**Looking for the pressure that gives Te (P3_121) the wanted entropy at 298 K**

Task: tune the pressure until Te (P3_121) has an entropy at 298 K of 49.85 J/(K·mol of atoms), within 0.10 J/(K·mol of atoms). All runs are r2SCAN in VASP 6.6.1. The available settings are limited to 0, 0.5, 1, 1.5 and 2 GPa, and the answer must be sought among these.

At 0 GPa the first run comes out at 50.63 J/(K·mol of atoms). Since the first run already used an extreme setting and its value was too high, the search can only move one way. 0.5 GPa is next and gives 49.78 J/(K·mol of atoms). This falls within the tolerance of the target, and the search ends after two runs.